## Locating the pressure at which CaO (rock salt) attains a given lattice parameter a

For CaO (rock salt), the question is which pressure brings the lattice parameter a to 4.7581 Å, within 0.0070 Å. This is answered by calculations with AFQMC in the unnamed code with VASP 6.6.1. Runs are limited to 0, 4, 8 and 12 GPa, and no intermediate settings are available.

We begin at 0 GPa, which gives 4.8074 Å.

So far the value is too high. It is known that pressure usually shortens the lattice parameters. The search therefore moves to 4 GPa, which gives 4.7586 Å.

This lies within the tolerance, and the search is complete after two runs in total.